### Tuning the mean nearest-neighbour distance of SrWO4 (I4_1/a) by shear strain between [001] and [100]

The aim is to find the shear strain between [001] and [100] that brings the mean nearest-neighbour distance of SrWO4 (I4_1/a) to 1.9209 Å, within 0.0004 Å. Each run is an r2SCAN calculation in VASP 6.6.1. For reference, the available settings are 0, +1.5, +3 and +4.5 %, and no others.

We begin at 0 %, which gives 1.9265 Å. A value above the target at the outermost setting leaves settings on one side only. The next, +1.5 %, yields 1.9236 Å.

A linear estimate from the last two runs puts the target near +2.9 %. The closest setting that can be used is +3 %, and it gives 1.9208 Å. This lies within the tolerance, so the search ends after three runs.

For reference, the runs above are collected below in the order they were made.

```
strain (%)  mean nearest-neighbour distance (Å)
0                                        1.9265
1.5                                      1.9236
3                                        1.9208
```